**A target transverse speed of sound among crystals of space group P-4m2**

The task is to find, among 8 crystals of space group P-4m2, one with a transverse speed of sound of 2.21 km/s, give or take 0.06 km/s. Each candidate is calculated in turn with PBEsol in VASP. The mean nearest-neighbour distance of every candidate is known from previous calculations. Here they are.

| candidate | mean nearest-neighbour distance (Å) |
|---|---|
| Zn2TeS | 2.4283 |
| Cu2ICl | 2.3903 |
| Ga3CuP2S2 | 2.3110 |
| In4SbAsP2 | 2.6099 |
| Ni2NCl | 1.9595 |
| Hg2TeS | 2.6424 |
| Cd2TeS | 2.6219 |
| Al3InAs2N2 | 2.1627 |

In earlier results for crystals of space group P-4m2, those with a larger mean nearest-neighbour distance mostly had a lower transverse speed of sound. This rule shapes which candidate comes next. The first candidate is Al3InAs2N2. Its transverse speed of sound comes out at 3.24 km/s. The result is too high. The next pick is Zn2TeS, with a larger mean nearest-neighbour distance of 2.4283 Å. It returns 2.33 km/s. That is too high, so the next candidate should have a larger mean nearest-neighbour distance. The choice is In4SbAsP2, whose mean nearest-neighbour distance is 2.6099 Å. It gives 2.22 km/s. That result is close enough to the target of 2.21 km/s. The search ends with this crystal.